At which pressure does the density of Ni3Cu4 (I4/mmm) reach 9.47 g/cm³, within 0.04 g/cm³? This is answered with EAM calculations in LAMMPS 22 Jul 2025. The accessible settings are limited to 0, 4, 8, 12 and 16 GPa, and no intermediate values can be run.

At 0 GPa, the first run gives 8.84 g/cm³. At this stage the value is too low. Given that pressure raises the density, 4 GPa is the setting to try next, and it gives 9.06 g/cm³. The last two runs, joined by a straight line, put the target near 11.5 GPa. 12 GPa is the closest available setting and gives 9.45 g/cm³. Here the result falls within the tolerance, which concludes the search.